Finding the strain along [001] under uniaxial stress that gives WSnO5 (Pm) the wanted band gap

The question here is what strain along [001] under uniaxial stress brings the band gap of WSnO5 (Pm) to 0.478 eV, to within 0.009 eV. Calculations with PBEsol in CP2K answer it. These runs start from structures that PBE had already relaxed. The settings we could run are -3.6, -2.4, -1.2 and 0 %. Nothing in between was computed.

The first calculation, at 0 %, gives 0.355 eV. First run: an extreme setting, and the value is too low. There is nothing further out in that direction, so the search moves the other way. −1.2 % gives 0.417 eV. A straight line through the last two runs reaches the target at about −2.4 %. The nearest available setting is −2.4 %, which gives 0.483 eV. This one is inside the tolerance, and the search ends with three runs.